Among 11 crystals that contain tin, one was sought whose band gap came to 2.1 eV, to within 0.1 eV. The candidates were calculated one by one with MVS, using VASP. The atomic positions and cells had been relaxed with r2SCAN before the present calculations were made. The mean atomic mass of each candidate was already known and is listed in the following table.

| candidate | mean atomic mass (u) |
|---|---|
| Cu4AuSn (F-43m) | 95 |
| Si3Ge4Sn (R3m) | 62 |
| GeSn3O8 (C2/m) | 46 |
| TiSnO4 (Cmmm) | 38 |
| AuSn4 (Ccce) | 134 |
| HfSnO4 (Cmmm) | 60 |
| SiSn2N4 (P2_1/m) | 46 |
| Sn3N4 (P6_3/m) | 59 |
| Cd2SnO4 (Imma) | 58 |
| AuSn (NiAs type) | 158 |
| HfSn3O8 (C2/m) | 55 |

In choosing among the candidates, use was made of earlier results for crystals that contain tin: those with a higher mean atomic mass had mostly shown a smaller band gap.

A first calculation, for Cu4AuSn, gave a band gap of 0.0 eV. The value lay below the target. The next candidate therefore had a lower mean atomic mass: TiSnO4, with 38 u, which gave 2.3 eV. Too high a value led to GeSn3O8, whose mean atomic mass of 46 u was higher. The calculation gave 2.1 eV. This crystal matched the target, and the search was complete after three runs.